For HgGeCl6 (single layer), we searched for the share of Cl replaced by Br yielding a lattice parameter a of 6.7384 Å within 0.0200 Å, with each run calculated at the PBEsol level in GPAW. Runs can be carried out only at 0, 16.7, 83.3 and 100 %, with no intermediate settings.

Starting at 16.7 %, we obtain 6.4274 Å.

The result lies below the target. Because the direction of change is not yet known, a second run at 83.3 % was performed, which gives 6.6696 Å.

The last step went in the right direction but not far enough, so we continued further to 100 %, which gives 6.7383 Å.

Since this is within the tolerance, the search is complete after three runs.